Here I looked for the biaxial strain in the (111) plane that gives NbC (rock salt) a mean nearest-neighbour distance of 2.2327 Å, allowing a deviation of 0.0010 Å. All runs used PBEsol in the unnamed code. One thing to be aware of is that the setting cannot be varied freely. Runs are possible at -0.8, 0, +0.8 and +1.6 % and at no other values.

I started at 0 %, which gives 2.2249 Å.
The current result is too low, and stretching a crystal usually moves its atoms apart. Putting those two together, the next setting to try was +1.6 %. It gave 2.2402 Å.
Drawing a straight line through the last two results puts the target at roughly +0.82 %. The closest setting I could use is +0.8 %, and it gives 2.2325 Å.
Since this is within the tolerance, the search is finished, with three runs in total.

The table below collects all of these runs, in the sequence in which they were carried out.

```json
[
  {"strain (%)": 0, "mean nearest-neighbour distance (Å)": 2.2249},
  {"strain (%)": 1.6, "mean nearest-neighbour distance (Å)": 2.2402},
  {"strain (%)": 0.8, "mean nearest-neighbour distance (Å)": 2.2325}
]
```